At which biaxial strain in the (0001) plane does the band gap of BaNa2MgP2O8 (P-3) reach 5.39 eV, within 0.01 eV? We answer this with revPBE calculations in GPAW. Before these calculations, all structures were relaxed with PBE. The calculations are limited to a fixed set of settings, namely -2.25, -1.5, -0.75 and 0 %.

We start at -2.25 %, which gives 5.43 eV.
With the first run already at an end of the range and its value too high, there was just one direction left to go. Moving that way to -0.75 % gave 5.33 eV.
A linear estimate through the two most recent results points to about -1.65 %. At -1.5 %, the nearest setting available, we get 5.39 eV.
Since this lies within the tolerance, no further runs are needed.